The task is to find, among 11 crystals that contain arsenic, one with a maximum zone-centre phonon frequency without LO shift of 324.8 cm⁻¹, give or take 20.0 cm⁻¹. Candidates are calculated one by one with MACE-MPA-0 in MACE 0.3.16. The volume per atom of every candidate is known from earlier calculations and is listed here.

<table>
<tr><th>candidate</th><th>structure</th><th>volume per atom (Å³)</th></tr>
<tr><td>B3SbAsP</td><td>P3m1</td><td>14.7</td></tr>
<tr><td>Zr2Fe2AsI</td><td>R3m</td><td>17.2</td></tr>
<tr><td>Al2Ga3InAs6</td><td>P31m</td><td>24.6</td></tr>
<tr><td>In2SbAs</td><td>P3m1</td><td>32.9</td></tr>
<tr><td>Ga6AsP5</td><td>Cm</td><td>21.1</td></tr>
<tr><td>Ga3AlAs4</td><td>Amm2</td><td>23.6</td></tr>
<tr><td>TaSi2AsO8</td><td>I-4m2</td><td>10.9</td></tr>
<tr><td>ScBAs2</td><td>Cm</td><td>17.5</td></tr>
<tr><td>InAsO3</td><td>R3m</td><td>16.1</td></tr>
<tr><td>NaHgAs3O6</td><td>R3</td><td>19.0</td></tr>
<tr><td>InBiSbAs</td><td>R3m</td><td>28.3</td></tr>
</table>

Earlier results for crystals that contain arsenic show that those with a larger volume per atom mostly have a lower maximum zone-centre phonon frequency without LO shift, which helps to guide the choice.

The first candidate is ScBAs2, with a maximum zone-centre phonon frequency without LO shift of 810.0 cm⁻¹. That is too high, so the next candidate should have a larger volume per atom: InBiSbAs, with 28.3 Å³. It gives 121.5 cm⁻¹. From the last two results, the linear estimate is a volume per atom of about 25.1 Å³. Al2Ga3InAs6 comes nearest among those not yet tried, with 24.6 Å³, and gives 338.3 cm⁻¹. That settles it: this is the crystal that meets the target of 324.8 cm⁻¹.